The target is a volume per atom of 9.7 Å³ for AlCuO2 (P6_3/mmc), with a tolerance of 0.1 Å³. The setting varied is the biaxial strain in the (0001) plane. Each run uses PBEsol in VASP 6.6.1. Calculations are available only at -1.2, 0, +1.2 and +2.4 %.

Run 1 is at 0 % and gives 9.9 Å³.

A result that is too high calls for a change of setting. The change is chosen because stretching a crystal usually gives it more volume. -1.2 % is taken next. It yields 9.7 Å³.

This is within the tolerance. The search ends here.